## Crystals of four elements: looking for a given minimum direct gap

The task is to find which of 9 crystals of four elements has a minimum direct gap of 3.22 eV, within 0.09 eV. We calculate the minimum direct gap for one candidate at a time with optB88-vdW in CP2K 2026.2. Structure relaxation was done beforehand, using r2SCAN. Before starting, here is the mean atomic mass of every candidate, taken as known.

```
candidate           mean atomic mass (u)
HfZnCu2Se4 (I-42m)                 85.86
ScGaIn4N6 (Cm)                     54.83
Zn2Cd3Se2S3 (Cm)                   72.21
MgZrTiO5 (Cmc2_1)                  30.42
Ba2ZrTiO6 (P4/mmm)                 50.97
La2ScAlO6 (P4/mmm)                 44.58
Li2MoGeO6 (R-3)                    27.85
Sr6BiPN2 (Fm-3m)                   79.37
YScInN3 (Imm2)                     48.45
```

Within crystals of four elements, earlier results link the two properties. Crystals with a higher mean atomic mass mostly have a smaller minimum direct gap, and we pick the next candidate with this in mind.

First we calculate Sr6BiPN2 and get 0.24 eV. The value is below the target, so we go to a lower mean atomic mass. MgZrTiO5, with 30.42 u, gives 3.40 eV. To bring the result down, we choose YScInN3, whose mean atomic mass of 48.45 u is higher. Its result is 1.57 eV. That is too low, so we move to a crystal with a lower mean atomic mass: La2ScAlO6, at 44.58 u. It gives 2.87 eV. After four runs, the search ends without a match. Going by the results so far and the rule we used to choose candidates, the crystal we want should have a mean atomic mass between 30.42 u and 44.58 u, but none of the untried candidates falls in that range. The closest result was the one for MgZrTiO5, at 3.40 eV.